We search 13 crystals that contain gallium for a band gap of 0.9 eV, within 0.1 eV, calculating one candidate at a time with PBEsol in the unnamed plane-wave code. Here is the mean nearest-neighbour distance for each candidate, taken from earlier calculations.

```
candidate,structure,mean nearest-neighbour distance (Å)
AlGa2AsN2,C222_1,2.0332
YSc2Ga2N5,I-4m2,2.0499
GaCoCuRu,P4mm,2.4819
AlGa2InP4,R3m,2.3841
YAl2GaO6,R32,1.8971
LaY2GaO6,P3m1,2.2087
AlGa4Co5,P4/mmm,2.4538
GaBP2,R3m,2.0681
GaInSbN,P3m1,2.1826
YSc2Ga2InN6,Cm,2.1818
Al3GaAs2P2,Pm,2.3863
Mn2GaCo4Pb,R-3m,2.4152
Zr2GaFe3,P6_3/mmc,2.5698
```

Here the mean nearest-neighbour distance helps us. For crystals that contain gallium, earlier results show that a larger mean nearest-neighbour distance mostly means a smaller band gap, so we pick candidates accordingly.

1. The first candidate is Mn2GaCo4Pb, which gives 0.0 eV.
2. Since we're below the target, we try LaY2GaO6, with its smaller mean nearest-neighbour distance of 2.2087 Å. It gives 2.1 eV.
3. We take a linear estimate through the last two results: a mean nearest-neighbour distance of about 2.3267 Å. The best match left is AlGa2InP4, at 2.3841 Å, which gives 0.9 eV.

So this is the crystal we are looking for, and we stop after three runs.